## Search among crystals of three elements for a given volume per atom

Target volume per atom: 33.63 Å³, within 0.80 Å³. Candidates: 13 crystals of three elements. Calculated one by one, PBEsol, the unnamed code. Table of candidates with their known mean atomic mass:

\begin{tabular}{lr}
\hline
candidate & mean atomic mass (u) \\
\hline
GaAg6Sb (Pmm2) & 105 \\
InBN2 (P-3m1) & 38 \\
Si2CO6 (C2) & 18 \\
YNi2Si2 (I4/mmm) & 52 \\
AlGa2As3 (I-4m2) & 65 \\
TaVAl6 (P4/mmm) & 49 \\
In3Bi2P (P3m1) & 132 \\
Al5InSb6 (Pmm2) & 82 \\
NaMgP (P6\_3mc) & 26 \\
MgWO4 (P2/c) & 45 \\
Pd4Te7Se (R3) & 116 \\
CuPS (Pnma) & 42 \\
Ca2GeO4 (I4/mmm) & 31 \\
\hline
\end{tabular}

Earlier results on crystals of three elements: mean atomic mass and volume per atom mostly rise together. A higher mean atomic mass usually means a larger volume per atom. This guides which candidate to try.

AlGa2As3 first. Result: 22.73 Å³.

Under target, so higher mean atomic mass next. Candidate Pd4Te7Se, mean atomic mass 116 u. Result: 23.11 Å³.

This is below the target, so a crystal with a higher mean atomic mass is next: In3Bi2P, with 132 u. It gives 33.44 Å³.

This is the crystal we were looking for. The search ends.